## How a crystal with a target bulk modulus is picked out from crystals of space group R-3m

Among 12 crystals of space group R-3m, the one with a bulk modulus of 85.6 GPa is to be found, to within 6.0 GPa. The candidates are calculated one at a time in VASP with LDA.

The mean nearest-neighbour distance of each candidate is known from earlier calculations and is listed in the following table.

| candidate | mean nearest-neighbour distance (Å) |
|---|---|
| LaCuO2 | 1.93 |
| Sn2SeS | 2.88 |
| ScInN2 | 2.25 |
| NaTlF4 | 2.20 |
| AlAuO2 | 1.95 |
| Cs2ICl | 3.48 |
| TiV2B6 | 1.91 |
| Y3InN4 | 2.38 |
| NaInF4 | 2.15 |
| Ba2NCl | 2.86 |
| SiGe | 2.36 |
| Pb2SeS | 2.96 |

In earlier results for crystals of space group R-3m, crystals with a larger mean nearest-neighbour distance mostly showed a lower bulk modulus. Candidates are therefore picked with this trend in mind.

The first candidate is Sn2SeS, for which a bulk modulus of 63.9 GPa is obtained. This result is too low, so a crystal with a smaller mean nearest-neighbour distance is chosen next: Ba2NCl, whose mean nearest-neighbour distance is 2.86 Å. It gives 51.7 GPa. The rule of thumb does not hold for Ba2NCl: its result has moved away from the target. Other factors besides mean nearest-neighbour distance must play a part, and the search is continued. A smaller mean nearest-neighbour distance should bring the value up, so SiGe is chosen, with 2.36 Å. Its result is 84.8 GPa. The target, 85.6 GPa, is met within the tolerance, so the search ends with this crystal after three runs.